Target: a band gap of 0.857 eV, within 0.200 eV. Candidates: 14 crystals of three elements. Method: DD-r2SCANH in VASP 6.6.1, one candidate per run. Structural relaxation was done in advance, with r2SCAN+rVV10. The candidates and their known mean atomic masses:

```
candidate  structure  mean atomic mass (u)
Pb2SeS          P4mm                131.36
GaB2N3          Amm2                 22.23
MgSn3O4         Amm2                 55.55
MgBeC4          Cmmm                 13.56
PbHCl2        P2_1/c                 69.78
SnHCl2        P2_1/c                 47.65
GePb5O8          P-1                 88.33
Ge2SeS        Pmc2_1                 64.07
Ga2BN3          Amm2                 32.05
ZnSn3O4         Amm2                 60.69
ZnH6C2        P2_1/c                 10.61
Si3SnO6          R-3                 29.90
W3Te2S4           P1                103.88
Ga5BN6         P-62m                 36.96
```

For crystals of three elements, earlier results link a higher mean atomic mass to a smaller band gap in most cases. Candidates are chosen with this in mind.

1. The calculation for Si3SnO6 comes first and yields 2.449 eV.
2. Above target, so the next candidate is ZnSn3O4, with a higher mean atomic mass of 60.69 u. It gives 1.689 eV.
3. A straight line through the last two results puts the target at a mean atomic mass of about 94.40 u. Of the remaining candidates, GePb5O8 comes nearest (88.33 u) and gives 3.629 eV.
4. With GePb5O8, the value moved away from the target instead of toward it. The mean atomic mass is only a rough guide. The search proceeds. Since the value is above the target, the search moves to a higher mean atomic mass. Pb2SeS, at 131.36 u, yields 0.730 eV.

With this result inside the tolerance, the crystal is identified and the search is complete after four runs.